The question was which of these 14 single layers has an electron affinity of 4.6 eV, give or take 0.1 eV. I ran the candidates one by one with optB88-vdW in VASP. Before these runs, the structures were relaxed with a different method, PBE+D3(BJ). From earlier calculations, the candidates have the following band gaps.

| candidate | band gap (eV) |
|---|---|
| GaS | 2.50 |
| GeSnSe4 | 0.19 |
| CdI2 | 2.34 |
| BiIO | 1.56 |
| WMoSe4 | 1.52 |
| WSe2 | 1.63 |
| Bi2Se3 | 0.96 |
| MoS2 | 1.79 |
| SnPbI6 | 0.74 |
| Sb2Se3 | 0.62 |
| PtSnSe4 | 0.78 |
| PtSe2 | 1.30 |
| ZrHfS4 | 1.11 |
| Bi2S2O | 0.98 |

For single layers, earlier results show a clear trend. A larger band gap usually means a smaller electron affinity. So I picked candidates with that in mind.

First up was CdI2. The result was 4.2 eV. The value was too low, so the next candidate needed a smaller band gap. MoS2 has 1.79 eV. Its result was 4.4 eV. A linear estimate from the last two results points to a band gap near 1.24 eV. The closest remaining candidate is PtSe2 (1.30 eV). The result was 4.6 eV. That matches 4.6 eV within the tolerance. This is the one. It took three runs.